**Finding the strain along [111] under uniaxial stress that gives Sn (diamond) a chosen volume per atom**

The volume per atom of Sn (diamond) should come to 36.93 Å³, within 0.04 Å³. The question is which strain along [111] under uniaxial stress achieves this. Runs with PET-OMat-S in UPET 0.3.1 are used to find out. Settings are fixed in advance. They are -2, -1, 0, +1 and +2 %, and runs are possible at these only.

The first run is at 0 %. It gives 36.83 Å³. The value so far is too low. It is known that stretching a crystal usually gives it more volume. The next setting is therefore +2 %. It gives 37.30 Å³. The results at 0 % and +2 % bracket the target. So +1 %, which lies between, is tried next. It gives 37.05 Å³. 0 % and +1 % are neighbouring settings. The target of 36.93 Å³ lies between their results. Neither result is within the tolerance. The closest is 0 %, at 36.83 Å³. A straight line between the two results reaches the target at about +0.5 %.